## Search for the pressure that gives Bi2Sb2Te3Se3 (Cm) a target density

At which pressure does Bi2Sb2Te3Se3 (Cm) have a density of 7.193 g/cm³? A deviation of up to 0.030 g/cm³ is accepted. The search uses vdW-DF-C09 calculations run in SIESTA 5.4.2. No runs can be made at settings other than 0, 1.5, 3 and 4.5 GPa.

A first run at 0 GPa gives 6.966 g/cm³. The current value is too low. It is known that pressure raises the density. The next setting is chosen on that basis. The run uses 3 GPa. It gives 7.387 g/cm³.

The last two results define a straight line. It meets the target near 1.6 GPa. The next run is at 1.5 GPa, the nearest available setting, and gives 7.197 g/cm³. This value is within the tolerance around the target of 7.193 g/cm³. The search is complete after three runs.